Our target is a lattice parameter c of 10.409 Å for Ba2TaAlSe6 (P4/mmm), within 0.010 Å. We vary the pressure and calculate each setting with SevenNet-0 in SevenNet 0.13.0. We restrict the search to 0, 1, 2 and 3 GPa, since the setup allows runs at these settings only.

We begin with a run at 0 GPa, which gives 10.502 Å.

The last run leaves the value too high. It is known that pressure usually shortens the lattice parameters. Accordingly, the next run takes 1 GPa, giving 10.404 Å.

This lies within the tolerance, and the search closes after two runs.

By interpolation, the setting for exactly 10.409 Å is about 0.95 GPa.